The mean nearest-neighbour distance of GaInCu2O4 (P-3m1) depends on the strain along [0001] under uniaxial stress, and MACE-MPA-0+D3(BJ) runs in MACE 0.3.16 are used to find where it reaches 1.925 Å, within 0.001 Å. The set of permitted settings is limited to 0, +0.5, +1 and +1.5 %.

The initial run is made at 0 % and gives 1.915 Å.

The result is too low, and because stretching a crystal usually moves its atoms apart, the search moves to +1 %. This run gives 1.925 Å.

This is within the tolerance of the target, and the search ends after two runs.